**Finding the share of Te replaced by Se that gives HgTe (zinc blende) the bulk modulus we want**

The question here is at which share of Te replaced by Se the bulk modulus of HgTe (zinc blende) reaches 49.77 GPa, within 0.60 GPa. We'll answer it with PBEsol calculations in VASP. We can only run it at 0, 25, 50, 75 and 100 %, so those are the settings to pick from.

The first run, at 75 %, gives 48.60 GPa. We're under the target. To see which way things go, we try 50 %, and that gives 46.10 GPa. We moved away from the target there, so next we go to 100 %, on the opposite side, which gives 51.54 GPa. We end up between 75 % and 100 %, two adjacent settings whose results straddle 49.77 GPa. Neither is close enough. If we pick the nearer, that's 75 % at 48.60 GPa, and a straight line between the two results crosses the target at around 85 %.